I looked for the biaxial strain in the (001) plane at which Na4BrCl3 (Pm-3m) has a density of 2.29 g/cm³, within 0.01 g/cm³. The runs used PBE in VASP. We can only run it at 0, +1.5, +3 and +4.5 %.

I started at 0 %. That gave 2.40 g/cm³.
So far the value is too high. Since stretching a crystal usually lowers its density, the next setting should be +1.5 %. It gives 2.34 g/cm³.
From the last two runs, a linear estimate gives roughly +2.7 %. So I ran +3 %, the nearest setting. That gave 2.29 g/cm³.
This lies within the tolerance of the target. The search took three runs.

This table sums up the runs above, in order.

| strain (%) | density (g/cm³) |
|---|---|
| 0 | 2.40 |
| 1.5 | 2.34 |
| 3 | 2.29 |